Finding a target work function among films with (100) faces that contain ruthenium

We search among 9 films with (100) faces that contain ruthenium for one with a work function of 4.32 eV. A difference of 0.04 eV is allowed. Each candidate is calculated in turn with PBE in Quantum ESPRESSO 7.5.

For each candidate, earlier calculations provide the mean nearest-neighbour distance. The following table collects them.

| candidate | crystal structure | film | mean nearest-neighbour distance (Å) |
|---|---|---|---|
| Ru2SiGe(100) | P2_1 | 4.8 Å | 2.4350 |
| RuWO4(100) | Cmmm | 10.2 Å | 1.9292 |
| Rh4Ru3(100) | C2/m | 8.9 Å | 2.6063 |
| Fe2Ru(100) | Fmmm | 5.7 Å | 2.3938 |
| CoRuSi2(100) | P2_1 | 13.8 Å | 2.3237 |
| RuMoN2(100) | Pnnm | 9.9 Å | 2.0177 |
| RbRuMoAs2(100) | I-4m2 | 7.8 Å | 2.7144 |
| Al2Ru(100) | I4/mmm | 9.5 Å | 2.5661 |
| SrHfRu2Ge2(100) | Pmn2_1 | 6.6 Å | 2.5709 |

The mean nearest-neighbour distance helps us here. In earlier results for films with (100) faces that contain ruthenium, crystals with a larger mean nearest-neighbour distance mostly had a smaller work function.

1. The first candidate is Ru2SiGe(100). Its work function comes out as 4.53 eV.
2. This lies above the target. So we move to a larger mean nearest-neighbour distance. Al2Ru(100) has 2.5661 Å and gives 4.30 eV.

This is the crystal we want. It took two runs to find it.